## Share of In replaced by Al needed for a chosen lattice parameter c in GaIn3O6 (R3)

This search finds the share of In replaced by Al for which the lattice parameter c of GaIn3O6 (R3) equals 13.212 Å within 0.060 Å. Calculations: SevenNet-l3i5, SevenNet. Calculations exist for 0, 33.3, 66.7 and 100 % and for no other settings.

First run: 0 %, giving 14.453 Å.

After a first run at the end of the range that came out too high, only one direction is left. 33.3 % gives 13.801 Å.

A straight line through the last two points gives about 63 %. The nearest available setting is 66.7 %. It yields 13.500 Å.

The linear estimate is about 99 %. We use 100 %, the nearest setting, and obtain 13.240 Å.

That is close enough to 13.212 Å. The search stops after four runs.